Out of 14 crystals that contain carbon, one is sought whose elastic constant C33 equals 220.3 GPa within 10.0 GPa. The elastic constant C33 is computed candidate by candidate with PET-OMAD-S in UPET 0.3.1.

For each candidate, earlier calculations provide the formation energy. They are summarised below.

| candidate | formation energy (eV/atom) |
|---|---|
| GePbC2 (P-4m2) | 1.02 |
| WSiC2 (P-4m2) | 0.28 |
| SiGePbC (P3m1) | 0.67 |
| Ti3VC2N2 (R-3m) | -1.38 |
| HfTiNb2C2N2 (P3m1) | -1.17 |
| Nb4CN3 (P4/mmm) | -1.05 |
| Ta4VC5 (I4/mmm) | -0.63 |
| HfTi3WC5 (R3m) | -0.76 |
| HfTaWC3 (P3m1) | -0.56 |
| Si4Ge3Sn2C3 (P3m1) | 0.40 |
| HfWSiC (R3m) | -0.38 |
| Zr2VCN2 (P3m1) | -1.39 |
| Ta2VC3 (P-3m1) | -0.61 |
| Nb2Si4Ge3C3 (P3m1) | 0.18 |

Earlier work on crystals that contain carbon links the formation energy to the elastic constant C33 inversely. Where the formation energy is higher, the elastic constant C33 mostly falls. This guides the selection.

1. For the first candidate, HfWSiC, the elastic constant C33 is 286.2 GPa.
2. The result is above the target. Moving to a higher formation energy leads to Nb2Si4Ge3C3, whose formation energy is 0.18 eV/atom. The calculation gives 213.6 GPa.

It meets the target of 220.3 GPa within the tolerance. The search ends after two runs.